Calculations with PBEsol in the unnamed plane-wave code are used to identify which of 15 crystals of space group P3m1 has a minimum direct gap of 4.6 eV, to within 0.2 eV. They are done one candidate at a time.

The table below lists the formation energy of every candidate, taken from earlier calculations.

\begin{tabular}{lr}
\hline
candidate & formation energy (eV/atom) \\
\hline
MgCdSe2 & -0.89 \\
Zn6TeSeS4 & -0.69 \\
YSc4BN6 & -1.35 \\
Al2GaB3N6 & -0.87 \\
HfSi3O8 & -2.89 \\
AlB2N3 & -1.03 \\
Al2GaInN4 & -0.80 \\
MgCdHgSe3 & -0.66 \\
Mg2ZnCdSe4 & -0.90 \\
NaLiS2 & -0.88 \\
MgZn3S4 & -0.96 \\
ZnCd3S4 & -0.67 \\
AlAgSe2 & -0.53 \\
YAlN2 & -1.29 \\
Zn2CdSe2S & -0.66 \\
\hline
\end{tabular}

In earlier results for crystals of space group P3m1, the formation energy and the minimum direct gap mostly move in opposite directions: a higher formation energy goes with a smaller minimum direct gap. This is used to select the next candidate.

1. For NaLiS2, taken first, the result is 1.1 eV.
2. This is too low, so a crystal with a lower formation energy is chosen next: HfSi3O8, with a formation energy of -2.89 eV/atom. It gives 4.6 eV.

This agrees with the target of 4.6 eV within the tolerance, which identifies the crystal sought after two runs.